### Adjustment of biaxial strain in the (001) plane to meet a mean nearest-neighbour distance specification for HfSi5N8 (I-4)

To find the biaxial strain in the (001) plane that brings the mean nearest-neighbour distance of HfSi5N8 (I-4) to 1.7669 Å (within 0.0008 Å), a series of PBEsol calculations was run in VASP. Only the following settings can be checked: 0, +1, +2 and +3 %.

At 0 %, the starting point, the result is 1.7582 Å. So far the value is too low, and stretching a crystal usually moves its atoms apart. On that basis +2 % is next. Outcome: 1.7653 Å.

The trend is right but the step was too small, so +3 % was tried next, giving 1.7693 Å. Result of the search: no setting found. The target, 1.7669 Å, falls between the values for the neighbouring settings +2 % and +3 %, and neither is close enough. +2 % is nearer, at 1.7653 Å. Interpolating linearly, the target would be reached at about +2.4 %.